In this exercise, the strain along [100] under uniaxial stress is varied until the density of FeCo4 (C2/m) lies within 0.01 g/cm³ of 8.71 g/cm³. The density is calculated with PET-OMat-S in UPET. You may choose from 0, +1, +2 and +3 %, and no other settings are possible.

The search begins at +1 %, which gives 8.73 g/cm³.
So far the result is too high, and it is known that stretching a crystal usually lowers its density. The search therefore continues with +2 % and obtains 8.68 g/cm³.
Since 8.71 g/cm³ lies between the results for the adjacent settings +1 % and +2 %, and neither is within the tolerance, no available setting fits. The best we can report is +1 %, giving 8.73 g/cm³. Linear interpolation between the two suggests about +1.4 %.